Tuning Mg2Zn3Cd2O7 (R3m) to a chosen density by varying the biaxial strain in the (0001) plane

This search asks which biaxial strain in the (0001) plane gives Mg2Zn3Cd2O7 (R3m) a density of 4.836 g/cm³, within 0.020 g/cm³. The calculations are done with BLYP+D3 in SIESTA. Runs can be done at -2.4, -1.2, 0, +1.2 and +2.4 %, but not at any setting in between or beyond.

The first run, at 0 %, gives 4.998 g/cm³.

So far the value is too high. Since stretching a crystal usually lowers its density, the next setting to try is +2.4 %, which gives 4.847 g/cm³.

This lies within the tolerance, and we stop here after two runs.